Which of the crystals of four elements has the wanted band gap

The task is to pick from 13 crystals of four elements one whose band gap is 1.317 eV, to within 0.200 eV. I run PBE0+SOC calculations in the unnamed code for one candidate after another.

For every candidate the mean atomic mass is known beforehand:

```
candidate,mean atomic mass (u)
AlGaIn2As4 (R3m),78.25
ZrTiZn2O6 (R3),36.58
Zn3Cd2SeS4 (I-4m2),62.82
TiZn2PbO6 (R3),48.18
AlGaIn2P4 (R3m),56.28
HfTiZn2O6 (R3),45.31
Zn3Be2SeS4 (I-4m2),42.14
AlGaIn2Sb4 (R3m),101.67
Mg2Zn3SeS4 (I-4m2),45.20
LiLuRhSb (F-43m),101.64
AlGaIn2N4 (R3m),47.80
NaLuRhSb (F-43m),105.66
TiZn2SnO6 (R3),39.33
```

I choose using a trend from earlier results for crystals of four elements: where the mean atomic mass is higher, the band gap is mostly smaller.

I begin with Zn3Cd2SeS4 and get a band gap of 2.861 eV.

Too high. I move to a higher mean atomic mass and choose AlGaIn2As4 (78.25 u), which gives 1.272 eV.

The result is within the tolerance, so this is the crystal I wanted.